We want to find the pressure at which Mg10GeBi (C2) has a mean nearest-neighbour distance of 2.989 Å, with a tolerance of 0.005 Å. To do this, we run MACE-MPA-0 calculations in MACE 0.3.16 at several settings. The available settings are 0, 1.5, 3 and 4.5 GPa. Any answer therefore has to be one of these values.

To start, we try 0 GPa, which gives 3.089 Å. The result so far is too high. Since pressure usually brings the atoms closer together, the next setting should lie on the side that corrects this, so we ran 1.5 GPa, which gave 3.052 Å. The last two runs define a straight line, and it meets the target at about 4.1 GPa. Since 4.5 GPa is the nearest setting we can use, we run there and find 2.990 Å. This meets the target within the tolerance, and the search stops here. All together, three runs were made.

For reference, all of these runs are collected in the following table, in the order they were carried out.

\begin{tabular}{lr}
\hline
pressure (GPa) & mean nearest-neighbour distance (Å) \\
\hline
0 & 3.089 \\
1.5 & 3.052 \\
4.5 & 2.990 \\
\hline
\end{tabular}